### Dependence of the lattice parameter a of SiSn3O8 (P2/m) on pressure

The search determines the pressure at which the lattice parameter a of SiSn3O8 (P2/m) reaches 4.5196 Å to within 0.0090 Å, using r2SCAN calculations in VASP. Results are available solely for 0, 5, 10 and 20 GPa.

The search starts at 0 GPa, with 4.5972 Å. The value so far is too high. Since pressure usually shortens the lattice parameters, the next run uses 5 GPa, which gives 4.5587 Å. A linear estimate places the target at about 10.1 GPa. The run at the nearest setting, 10 GPa, yields 4.5217 Å. The target of 4.5196 Å is thus met within the tolerance.